# Progress on a search of films that contain zirconium by ionisation energy

The question is which of 11 films that contain zirconium has an ionisation energy of 5.618 eV, within 0.200 eV. We calculate the ionisation energy with r2SCAN in GPAW 26.7.0, one candidate at a time. Previous calculations supply the band gap of each candidate. They are summarised in the following table.

| candidate | crystal structure | film | band gap (eV) |
|---|---|---|---|
| ZrBN2Cl(100) | I-4m2 | 5.9 Å | 2.129 |
| ZrSiO4(110) | I4_1/amd | 9.4 Å | 4.719 |
| ZrSeO(100) | P4/nmm | 7.3 Å | 1.483 |
| ZrGeO4(010) | P2_1/c | 9.3 Å | 3.490 |
| Zr2HfS6(0001) | P-3m1 | 8.7 Å | 0.970 |
| ZrHfTi2O8(010) | Imm2 | 10.1 Å | 2.175 |
| ZrSiSe(100) | P4/nmm | 7.2 Å | 0.203 |
| ZrCoBi(110) | half-Heusler | 11.0 Å | 0.242 |
| ZrCoSb(110) | half-Heusler | 8.6 Å | 0.169 |
| ZrSe2(100) | Pca2_1 | 13.3 Å | 1.119 |
| ZrSnS4(110) | Imma | 10.3 Å | 1.383 |

A useful guide comes from earlier results for films that contain zirconium: where the band gap is larger, the ionisation energy is mostly higher as well.

The first candidate is ZrSiSe(100), and its ionisation energy comes out as 4.848 eV. The target lies higher, so we went to a crystal with a larger band gap: Zr2HfS6(0001), at 0.970 eV, which gives 5.688 eV. This crystal meets the target within the tolerance, so no further candidates were needed after two runs.